Exercise: the uniaxial stress of TaNbCo6 (P-6m2) as a function of the strain along [11-20] under uniaxial stress

For TaNbCo6 (P-6m2), we look for the strain along [11-20] under uniaxial stress at which the uniaxial stress comes to 3.38 GPa, allowing a deviation of 0.40 GPa. Each run uses PBE in VASP. Calculations are available only at the following settings: -1.5, -0.75, +0.75 and +1.5 %.

Starting at −1.5 %, the calculation yields −5.15 GPa. Physics tells us that more stretching needs more tensile stress. With the current value too low, the search moves to +0.75 %, which gives 2.32 GPa. Continuing in the same direction to +1.5 % gives 4.46 GPa. Between the neighbouring settings +0.75 % and +1.5 % lies the target, 3.38 GPa, but neither result is within the tolerance. The search therefore ends without a match. The closest is +0.75 %, giving 2.32 GPa. Interpolating in a straight line gives about +1.12 %.